Progress on finding a wanted shear modulus among crystals that contain magnesium

We search 8 crystals that contain magnesium for one with a shear modulus of 16.4 GPa, within 2.0 GPa, and calculate the shear modulus with MACE-MPA-0+D3(BJ) in MACE for one candidate at a time.

The candidates and their volumes per atom, known from earlier calculations, appear in the table.

| candidate | structure | volume per atom (Å³) |
|---|---|---|
| Mg5CdTe5Se | Cm | 32.241 |
| MgScGaO4 | R3m | 11.371 |
| Mg2ZnCdCl8 | P-1 | 22.361 |
| MgScGaO4 | Imma | 11.297 |
| MgAgPO4 | Cmcm | 11.340 |
| MgGeO3 | R32 | 9.801 |
| MgZnCd2Se4 | Pc | 26.637 |
| MgZnFeH6 | F-43m | 6.652 |

Earlier results for crystals that contain magnesium show that those with a larger volume per atom mostly have a lower shear modulus, and this guides the choice. First we calculate MgAgPO4 and obtain 37.8 GPa. The result is too high, so we move to a crystal with a larger volume per atom: Mg2ZnCdCl8, with 22.361 Å³. It gives 15.7 GPa. The result identifies this crystal as the one sought, which completes the search.